# Screening carbon interstitials by defect formation energy

The aim is to identify, among 11 carbon interstitials, a crystal with a defect formation energy of 5.0 eV within 0.3 eV, calculating the defect formation energy of one candidate after another with PBE in Quantum ESPRESSO. Values of the maximum shift of a host atom from earlier calculations are available for all candidates and are shown below.

\begin{tabular}{lrrr}
\hline
candidate & crystal structure & defect & max. shift of a host atom (Å) \\
\hline
ZrHf3N4 & I4/mmm & C interstitial, cell of 33 atoms & 1.43 \\
Co3W & Cu3Au type & C interstitial, cell of 33 atoms & 0.07 \\
Ti3NbN4 & P4/mmm & C interstitial, cell of 33 atoms & 0.98 \\
Zr & P6/mmm & C interstitial, cell of 37 atoms & 0.19 \\
TiSiC2 & P6\_3mc & C interstitial, cell of 33 atoms & 0.51 \\
C & diamond & C interstitial, cell of 33 atoms & 0.63 \\
Hf & fcc & C interstitial, cell of 28 atoms & 0.05 \\
Ti2AlN & P6\_3/mmc & C interstitial, cell of 33 atoms & 0.18 \\
HfSiC2 & R3m & C interstitial, +2.25\% biaxial strain in the (0001) plane, cell of 29 atoms & 0.53 \\
Ru & fcc & C interstitial, cell of 28 atoms & 0.10 \\
TiN & rock salt & C interstitial, cell of 33 atoms & 1.27 \\
\hline
\end{tabular}

For carbon interstitials, earlier calculations indicate that where the maximum shift of a host atom is larger, the defect formation energy is mostly higher as well. This trend steers the search. The first candidate is the C interstitial in Hf, with a calculated defect formation energy of -2.0 eV. The value is too low, which points to a larger maximum shift of a host atom. The next choice, the C interstitial in Ti3NbN4 at 0.98 Å, yields 5.1 eV. The calculation for the C interstitial in Ti3NbN4 gives 5.1 eV, close enough to 5.0 eV. In all, two runs were needed.